Volume per atom of Sb (R-3m) as a function of biaxial strain in the (0001) plane

The question is what biaxial strain in the (0001) plane brings the volume per atom of Sb (R-3m) to 30.370 Å³, give or take 0.050 Å³. It is settled by PBEsol calculations in VASP. The available settings are -2, -1, 0, +1 and +2 %, and no others.

At -2 %, the first calculation gives 29.273 Å³. So far the result is too low. It is known that stretching a crystal usually gives it more volume. The search therefore moves to 0 %, which gives 29.803 Å³. On a linear estimate the target lies at about +2.1 %. The nearest setting that can be used is +2 %. It gives 30.355 Å³. The result is within the tolerance. The search is complete after three runs.

Each run is listed below in the order it was done.

```
strain (%)  volume per atom (Å³)
-2                        29.273
0                         29.803
2                         30.355
```